Calculations with PBEsol in GPAW were used to find the biaxial strain in the (0001) plane at which ZnCdSe2 (P3m1) attains a volume per atom of 24.89 Å³, within 0.08 Å³. Runs are restricted to the settings -3.6, -2.4, -1.2 and 0 %.

The search was begun at -3.6 %, where 23.95 Å³ was obtained.
The result up to this point was too low. This, together with the fact that stretching a crystal usually gives it more volume, led to -1.2 % being calculated next, and 24.71 Å³ was obtained.
The last step went in the right direction but not far enough, so the next run was made further on, at 0 %. It gave 25.10 Å³.
No setting was found to meet the target. Results for -1.2 % and 0 %, which are adjacent among the available settings, enclose 24.89 Å³, yet both lie outside the tolerance. Linear interpolation places the target near -0.6 %. The closest result, 24.71 Å³, was obtained for -1.2 %.